## Worked example: which biaxial strain in the (001) plane yields the wanted volume per atom for GaInTeS (Pm)

We want the biaxial strain in the (001) plane at which GaInTeS (Pm) has a volume per atom of 31.34 Å³. A deviation of up to 0.04 Å³ is acceptable. The calculations use PBE in GPAW. Only the settings 0, +0.8, +1.6 and +2.4 % are available for the calculations.

We begin at 0 %. The result is 31.05 Å³. Physics helps here: stretching a crystal usually gives it more volume. The current value is too low. So we move to +1.6 %. Its result is 31.59 Å³. A straight line through the last two runs reaches the target at about +0.86 %. The nearest available setting is +0.8 %. It gives 31.32 Å³. We are done. The setting +0.8 % gives 31.32 Å³, which meets the target of 31.34 Å³. In total we needed three runs.